This record asks which of 10 crystals that contain tin has a bulk modulus of 48 GPa, to within 6 GPa. The bulk modulus is calculated for one candidate at a time with PET-MAD-S 1.6 in UPET.

The table below lists the mean nearest-neighbour distance of each candidate, taken from earlier calculations.

```json
[
  {"candidate": "Ag3Pd3Sn2 (R3m)", "mean nearest-neighbour distance (Å)": 2.789},
  {"candidate": "CdHg2SnTe4 (Pmmm)", "mean nearest-neighbour distance (Å)": 3.059},
  {"candidate": "SnSe2 (Fd-3m)", "mean nearest-neighbour distance (Å)": 2.721},
  {"candidate": "Sr4AlIn3Sn4 (P3m1)", "mean nearest-neighbour distance (Å)": 3.038},
  {"candidate": "Si2SnN4 (Pm)", "mean nearest-neighbour distance (Å)": 1.792},
  {"candidate": "Ag6SnBi (Pmm2)", "mean nearest-neighbour distance (Å)": 2.949},
  {"candidate": "Ag2AuSn (P-3m1)", "mean nearest-neighbour distance (Å)": 2.902},
  {"candidate": "Si8GeSnC10 (P1)", "mean nearest-neighbour distance (Å)": 1.899},
  {"candidate": "Ge5SnN8 (F-43m)", "mean nearest-neighbour distance (Å)": 1.959},
  {"candidate": "CaMgZn2Sn2Se8 (C2)", "mean nearest-neighbour distance (Å)": 2.516}
]
```

Earlier work on crystals that contain tin suggests that their mean nearest-neighbour distances and bulk moduli mostly move in opposite directions, a larger mean nearest-neighbour distance going with a lower bulk modulus. That guided the selection here. The search begins with Si8GeSnC10, whose bulk modulus comes out at 196 GPa. With the result too high, the next choice is Ag6SnBi, which has a larger mean nearest-neighbour distance (2.949 Å). The calculation gives 84 GPa. To bring the value down, a candidate with a larger mean nearest-neighbour distance is needed. CdHg2SnTe4, whose mean nearest-neighbour distance is 3.059 Å, gives 48 GPa. The search ends with this crystal, whose result is within the tolerance.